This record follows a search through 14 crystals of space group P-4m2 for an elastic constant C12 of 19.8 GPa, within 0.5 GPa. Each candidate is calculated in turn with r2SCAN, using VASP. The table below lists the formation energy of each candidate, taken from earlier calculations.

| candidate | formation energy (eV/atom) |
|---|---|
| In2BiSb | -0.1570 |
| Al3CuAs2Se2 | -0.6858 |
| GaInP2 | -0.4162 |
| AgGaS2 | -0.6067 |
| GeSnPb2 | 0.1904 |
| HgCdSe2 | -0.4919 |
| SiPb3 | 0.3313 |
| AlGaIn2As4 | -0.4487 |
| In3CuP2Te2 | -0.3578 |
| MgHgSe2 | -0.8451 |
| In2BiP | -0.1386 |
| In2BiAs | -0.1894 |
| Si2GeSn | 0.1218 |
| TlCuTe2 | -0.1751 |

Earlier results for crystals of space group P-4m2 show that those with a higher formation energy mostly have a lower elastic constant C12. This guides the choice of the next candidate.

For the first candidate, Al3CuAs2Se2, the elastic constant C12 comes out as 31.0 GPa.

Since the result exceeds the target, the next choice is GeSnPb2, whose formation energy of 0.1904 eV/atom is higher. It yields 20.0 GPa.

This is the crystal we were looking for, and the search ends here.